### LiOsO3 (R-3c): adjusting biaxial strain in the (0001) plane to reach a set in-plane stress

The in-plane stress of LiOsO3 (R-3c) should come to -4.412 GPa, within 0.400 GPa. The biaxial strain in the (0001) plane that achieves this is sought with PBEsol in SIESTA. At -1.5, -0.75, +0.75 and +1.5 % a run is possible, and at no other setting.

The first run, at +1.5 %, gives 4.359 GPa. Current value: too high. It is known that more stretching needs more tensile stress. Accordingly, +0.75 % comes next and gives 2.183 GPa.

The last two results, joined by a straight line, point to about -1.52 %. At -1.5 %, the closest setting, the value is -4.587 GPa. This lies within the tolerance. Done in three runs.